We want the biaxial strain in the (001) plane at which the Fermi velocity of CuO (P4_2/mmc) comes to 2.962 ×10⁵ m/s, give or take 0.008 ×10⁵ m/s. Calculations with PBE in FLEUR should tell us. The settings available for runs are 0, +1, +2 and +3 %, and only those.

Starting point: +3 %, which gives 3.022 ×10⁵ m/s.

Run one was already at the end of the range, and the value was too high. That leaves one direction to go, so the next run used +1 %. Result: 2.939 ×10⁵ m/s.

A straight line through the last two runs reaches the target at about +1.6 %. The nearest available setting is +2 %, which gives 2.980 ×10⁵ m/s.

Between +1 % and +2 % the result crosses 2.962 ×10⁵ m/s, but there is no setting in between, and neither end is close enough. We report +2 %, which gives 2.980 ×10⁵ m/s. A linear estimate places the target near +1.6 %.